**Picking one of the crystals of space group R3 by its band gap**

The question: which of 14 crystals of space group R3 has a band gap of 5.06 eV, within 0.20 eV? The band gap is calculated with PBE in CP2K, one candidate at a time.

For each candidate, earlier calculations provide the mean nearest-neighbour distance. These values are collected below.

```
candidate  mean nearest-neighbour distance (Å)
Y2ScAlO6                                  2.04
InFeBi2O6                                 2.12
Al4CoNi3                                  2.41
Al3GaS6                                   2.39
AlRuBi2O6                                 2.05
La2LuInO6                                 2.25
Co3NiSi4                                  2.33
V2InTlO6                                  1.80
AlB5N6                                    1.60
SiGe7                                     2.47
In4Ni3Pt                                  2.67
Na2TiMoO6                                 1.96
MgTi2GeO6                                 1.95
AlB2N3                                    1.63
```

Earlier results on crystals of space group R3 help here. Where the mean nearest-neighbour distance is larger, the band gap is mostly smaller. The next candidate is chosen on this basis.

1. Starting with SiGe7, we obtain 0.00 eV.
2. The result is too low. AlB2N3 has a smaller mean nearest-neighbour distance, namely 1.63 Å. It comes out at 5.06 eV.

This crystal is the one sought. The search took two runs.